**Finding the biaxial strain in the (001) plane that gives WMoO6 (P4/n) the wanted minimum direct gap**

At which biaxial strain in the (001) plane does the minimum direct gap of WMoO6 (P4/n) reach 0.549 eV, within 0.020 eV? To answer this I ran calculations with PBE in VASP 6.6.1. The calculations can only be carried out at 0, +0.5, +1 and +1.5 %, so the answer is limited to these settings.

A first run at +0.5 % gave a value of 0.409 eV.

Since the value was too low and the direction was not yet known, I made a second run at +1.5 %, obtaining 0.181 eV.

The last two runs, joined by a straight line, suggest about -0.11 %. At 0 %, the nearest setting available, the result was 0.535 eV.

With this result the target is met within the tolerance, after three runs.